**Li3As (P6_3/mmc): which strain along [0001] under uniaxial stress gave the volume per atom we were after**

We wanted to find the strain along [0001] under uniaxial stress at which Li3As (P6_3/mmc) had a volume per atom of 16.290 Å³, give or take 0.020 Å³. For that we ran PBEsol in GPAW 26.7.0. Only the settings 0, +1, +2 and +3 % are admissible for the calculations.

We started at 0 % and got 15.984 Å³. Since stretching a crystal usually gives it more volume, and our value was too low, we went to +1 % next. It came out at 16.134 Å³. Joining the last two results with a straight line pointed to about +2.0 % for the target. The run at +2 %, the nearest available setting, gave 16.283 Å³. This result was close enough to the target of 16.290 Å³, and the search ended after three runs.